Search among germanium-doped crystals that contain carbon for a given substitution energy

Among 8 germanium-doped crystals that contain carbon, which one reaches a substitution energy of 1.2 eV within 0.2 eV? PBEsol calculations in GPAW 26.7.0 test one candidate at a time. Earlier calculations give the change in volume per atom of each candidate:

| candidate | crystal structure | defect | change in volume (%) |
|---|---|---|---|
| LiBC | P6_3/mmc | Ge-doped, cell of 54 atoms | 3.57 |
| WC | Immm | Ge-doped, −1.5% biaxial strain in the (110) plane, cell of 32 atoms | 3.52 |
| Si3SnC4 | P3m1 | Ge-doped, cell of 32 atoms | 0.87 |
| TiTa3Al2C2 | P3m1 | Ge-doped, cell of 32 atoms | 3.62 |
| Si4SnC5 | P3m1 | Ge-doped, cell of 40 atoms | 0.71 |
| TiNb3Al2C2 | P3m1 | Ge-doped, cell of 32 atoms | -0.43 |
| SiSnC2 | P3m1 | Ge-doped, cell of 36 atoms | 0.70 |
| TiNbAlC | P-6m2 | Ge-doped, cell of 32 atoms | -0.56 |

Among germanium-doped crystals that contain carbon, a larger change in volume per atom has mostly gone with a higher substitution energy in earlier results, and the search uses this as a guide.

Starting with Ge-doped WC, the result is 3.7 eV. Too high, so the search moves to a smaller change in volume per atom. The choice is Ge-doped Si3SnC4, with 0.87 %, which gives 1.1 eV. This crystal meets the target of 1.2 eV within the tolerance and is the one that was looked for.